### Finding the strain along [0001] under uniaxial stress that gives Sr3ReH7 (P6_3/mmc) the band gap I want

Which strain along [0001] under uniaxial stress brings the band gap of Sr3ReH7 (P6_3/mmc) to 0.824 eV, within 0.010 eV, can be answered with PBEsol calculations in GPAW, and that is what was done here. The choice is restricted to -3, -1.5, 0, +1.5 and +3 %, since those are the only settings at which runs can be made.

A first calculation at 0 % comes out at 0.792 eV. That is too low, and since a single run does not show which way to go, a second run was made at −1.5 %, giving 0.842 eV. No available setting hits the target. The neighbouring settings −1.5 % and 0 % bracket 0.824 eV, yet both miss it by more than the tolerance, with −1.5 % coming closest at 0.842 eV. Interpolating linearly between them puts the target at roughly −1.0 %.